For GeSiC2 (I-42d), we want the thickness of a hydrogen-capped film with (110) faces that gives a minimum direct gap of 2.5 eV within 0.1 eV. Calculations with PBE in GPAW settle this. Only the settings 6.4, 7.9, 9.5 and 11.1 Å are available for runs.

We start at 11.1 Å and obtain 2.1 eV.

Starting from an extreme setting gave a value that is too low. That leaves settings on one side only, and the next run, with 9.5 Å, gives 2.2 eV.

The step helped but did not go far enough. At 7.9 Å, further along, the result is 2.3 eV.

The last step went the right way but not far enough, so we go further, to 6.4 Å. It gives 2.6 eV.

That is close enough to the target of 2.5 eV, and the search stops.